Among 13 crystals that contain barium, one with a band gap of 3.4 eV, within 0.2 eV, is wanted. Calculations with PBEsol in FLEUR treat one candidate at a time. The crystal structures had been relaxed beforehand with a different method, r2SCAN.

The mean atomic mass of every candidate is already known. The table lists it.

| candidate | mean atomic mass (u) |
|---|---|
| BaRu2As2 (I4/mmm) | 98 |
| Ba2CuAuAs2 (P-6m2) | 114 |
| Ba2AlOsO6 (Fm-3m) | 59 |
| BaPd2P2 (P4/mmm) | 82 |
| Ba2ZrSnO6 (Fm-3m) | 58 |
| BaSrZr2O6 (Imm2) | 50 |
| BaSn2PbO6 (P4/mmm) | 68 |
| Ba2HfTiO6 (P4/mmm) | 60 |
| BaSrZrSnO6 (F-43m) | 53 |
| BaPtS3 (P6_3/mmc) | 86 |
| BaZn2Ni (R3m) | 82 |
| Ba2ZrO4 (I4/mmm) | 61 |
| BaCdPF (P4/nmm) | 75 |

Among crystals that contain barium, a higher mean atomic mass has in earlier results mostly gone together with a smaller band gap. The search draws on this tendency. Starting with Ba2ZrO4, we obtain 3.0 eV. The value lies below the target. A lower mean atomic mass is called for, and Ba2AlOsO6, at 59 u, gives 0.0 eV. The result for Ba2AlOsO6 moved away from the target, against the rule of thumb. The mean atomic mass is evidently not all that counts. The search continues. Since the value is too low, the next candidate should have a lower mean atomic mass. For BaSrZr2O6 (50 u), the result is 3.4 eV. With this result the target is met within the tolerance. This crystal is the answer, and the search took three runs.